Which biaxial strain in its plane gives InAsS4 (single layer) a mean nearest-neighbour distance of 2.511 Å, to within 0.001 Å? This is determined by calculations with revPBE in SIESTA 5.4.2. Only the settings 0, +1, +2 and +4 % are available for runs.

The first run, at 0 %, gives 2.502 Å. The result so far is too low, and stretching a crystal usually moves its atoms apart. This points to +1 %. Result: 2.509 Å. Moving further the same way, to +2 %, gives 2.516 Å. The search ends without a match. Interpolating linearly between +1 % and +2 % puts 2.511 Å near +1.3 %, but no available setting lies there. +1 % comes closest, at 2.509 Å.